### Which of the crystals that contain sulfur has the wanted band gap

The search covers 15 crystals that contain sulfur. Goal: a band gap of 2.568 eV, within 0.090 eV. Each candidate is run separately with PBEsol+D3(BJ) in SIESTA. Below, the formation energy of each candidate, taken from earlier calculations.

| candidate | formation energy (eV/atom) |
|---|---|
| Zn3Pb3Te5S (P3m1) | -0.1218 |
| MgIn2S4 (spinel) | -0.9830 |
| Zn3Cd3Te5S (P3m1) | -0.2393 |
| CaBiS2F (P4/nmm) | -1.9767 |
| CdHg3S4 (R3m) | -0.4221 |
| Na2MgSeS (I2_12_12_1) | -1.1689 |
| GaCuS2 (I-42d) | -0.7239 |
| Mg3Zn3Te5S (P3m1) | -0.5540 |
| Al2SeS (R3m) | -0.7741 |
| Zn4SeS3 (P-43m) | -0.7056 |
| SnSeS (Cm) | -0.5184 |
| Na4Mg2SeS3 (Fmm2) | -1.2138 |
| Zn2SeS (Ima2) | -0.6306 |
| Ga2SeS (R3m) | -0.6448 |
| Zn6Cd2SeS7 (Cm) | -0.7404 |

The choice rests on earlier results for crystals that contain sulfur. There, the band gap is mostly smaller where the formation energy is higher.

Zn2SeS comes first, with a band gap of 1.749 eV. Below target, so Na2MgSeS is chosen for its lower formation energy of -1.1689 eV/atom. It yields 2.606 eV. The search ends here, after two runs. This crystal is the one sought.